At which biaxial strain in the (0001) plane does the volume per atom of W2Mo2Te5Se3 (P3m1) reach 22.385 Å³, within 0.080 Å³? We answer this with calculations using rev-vdW-DF2 in VASP. The available settings are -4.5, -3, -1.5 and 0 %. Values between them cannot be run.

The first setting tried is 0 %, which gives 23.457 Å³. At this point the result is too high. It is known that stretching a crystal usually gives it more volume. Applying this, the next setting is −3 %, and the run gives 22.407 Å³. The result meets the target of 22.385 Å³ within the tolerance. The search stops here.